The strain along [0001] under uniaxial stress at which the band gap of Mg2ZnO3 (P-3m1) reaches 5.127 eV, within 0.006 eV, is determined from G0W0@PBE calculations performed with ABINIT 10.8.3. The crystal structures were not relaxed in these calculations but taken from a prior relaxation with PBEsol. The accessible settings were limited to -1.5, -1, -0.5 and 0 %, and no intermediate values were considered.

An initial run at -1.5 % yields 5.164 eV. The value from the first run at an extreme setting was found to be too high, which left settings on one side only. -0.5 % was taken next and gave 5.088 eV. From a straight line through the two most recent results, the target is expected at about -1.01 %. At -1 %, the nearest available setting, 5.128 eV is obtained. With 5.128 eV at -1 %, the target is reached. In total, three runs were required.